We want to know the biaxial strain in the (11-20) plane for which the volume per atom of NbCrAlC (P-6m2) comes to 13.10 Å³ within 0.02 Å³. Calculations with r2SCAN, carried out in VASP 6.6.1, will tell us. You are limited to the settings 0, +0.8, +1.6 and +2.4 %, and no runs can be made at values in between.

At 0 %, where we start, the calculation gives 12.82 Å³. Our current result is too low, and we know that stretching a crystal usually gives it more volume. This tells us which side of the range to search, and the next run, with +1.6 %, gives 13.11 Å³. The result is within the accepted tolerance, so we can stop.